To find the pressure at which ZrN (rock salt) has a product of resistivity and mean free path of 6.648 ×10⁻¹⁶ Ω m² (within 0.010 ×10⁻¹⁶ Ω m²), I ran a series of optB88-vdW calculations with VASP. Runs are only possible at 0, 4, 8 and 16 GPa, so the answer has to come from one of those settings.

The search begins at 8 GPa, which gives 6.588 ×10⁻¹⁶ Ω m².

This falls short of the target, but one point alone does not tell the direction, so the next run is at 0 GPa. It gives 6.716 ×10⁻¹⁶ Ω m².

Drawing a straight line through the two most recent points puts the target near 4.3 GPa, so the next run is at 4 GPa, the closest setting available, and it yields 6.650 ×10⁻¹⁶ Ω m².

That is within the tolerance of the target, so the search stops here.

All of the runs mentioned so far are collected below, in the order in which they were made.

```
pressure (GPa)  resistivity × mean free path (×10⁻¹⁶ Ω m²)
8                                                    6.588
0                                                    6.716
4                                                    6.650
```